We look among 14 films with (110) faces for one with a surface energy of 2.2 J/m², within 0.1 J/m². The candidates are calculated one after the other with PET-MAD-S 1.6, using UPET.

The following table shows the mean nearest-neighbour distance of the candidates, as found in earlier calculations.

| candidate | crystal structure | film | mean nearest-neighbour distance (Å) |
|---|---|---|---|
| InSb(110) | zinc blende | 13.8 Å | 2.816 |
| NaBi(110) | P4/mmm | 19.2 Å | 3.293 |
| TiTaRu2(110) | P4/mmm | 8.8 Å | 2.615 |
| GeSnTe2(110) | P4/mmm | 12.2 Å | 2.843 |
| YScN2(110) | P4/mmm | 7.0 Å | 2.269 |
| Ni2AuBi(110) | Heusler | 8.9 Å | 2.580 |
| ZrAu2(110) | I4/mmm | 7.5 Å | 2.877 |
| ScAlGaN3(110) | I4mm | 8.6 Å | 2.024 |
| HfTaC2(110) | P4/mmm | 6.8 Å | 2.219 |
| CdSe(110) | rock salt | 8.0 Å | 2.656 |
| Ir(110) | fcc | 4.1 Å | 2.535 |
| MgSiN2(110) | I-42d | 6.5 Å | 1.771 |
| TlI(110) | rock salt | 7.6 Å | 3.460 |
| AlNi(110) | CsCl type | 8.2 Å | 2.433 |

Earlier results for films with (110) faces show that those with a larger mean nearest-neighbour distance mostly have a lower surface energy. This guides the choice of the next candidate.

1. First, YScN2(110) is calculated, giving 1.1 J/m².
2. Since the value falls short of the target, the next candidate should have a smaller mean nearest-neighbour distance. This is MgSiN2(110), at 1.771 Å, which yields 2.2 J/m².

This is the crystal that was sought, so the search stops after two runs.